At which pressure does the elastic constant C12 of K (bcc) come to 21.37 GPa, within 0.90 GPa? We answer this with PBEsol calculations in Quantum ESPRESSO. We can only run the calculation at 0, 2, 4 and 6 GPa.

To begin with, we calculate at 2 GPa and get 10.22 GPa. Too low so far. Since one run gives no direction, we add a run at 0 GPa and get 3.88 GPa. Drawing a straight line through the last two results puts the target at about 5.5 GPa. We run at 6 GPa, the closest setting available, and get 20.89 GPa. With that, the result is within the tolerance and the search is done.

The table below lists every run from this section in the order it was carried out.

| pressure (GPa) | C12 (GPa) |
|---|---|
| 2 | 10.22 |
| 0 | 3.88 |
| 6 | 20.89 |